At which pressure does the change in volume per atom of HfTiS4 (P-4m2) reach -10.938 %, within 0.400 %? This is answered with PET-MAD-S 1.6 calculations in UPET. The accessible settings are limited to 4, 8, 12 and 16 GPa, and no intermediate values can be run.

The first run, at 4 GPa, gives -4.332 %.
With the first run at the end of the available range and its result too high, all remaining candidates lie on one side. 8 GPa is tried next and gives -7.906 %.
A straight line through the last two runs reaches the target at about 11.4 GPa. The nearest available setting is 12 GPa, which gives -10.838 %.
This meets the target of -10.938 % within the tolerance, and no further runs are needed after three runs.